For InTlAsBr (Fmmm), the question is what biaxial strain in the (100) plane gives a mean nearest-neighbour distance of 2.8515 Å, within 0.0008 Å. Runs at different settings were calculated in GPAW with PBEsol. It should be kept in mind that runs are possible only at -2, -1, 0, +1 and +2 %.

The search starts at 0 %, where the result is 2.8472 Å. At this stage the value is too low. Since stretching a crystal usually moves its atoms apart, the search moved to +1 %, and the calculation there gave 2.8510 Å. This result is close enough to the target of 2.8515 Å, and the search stops after two runs.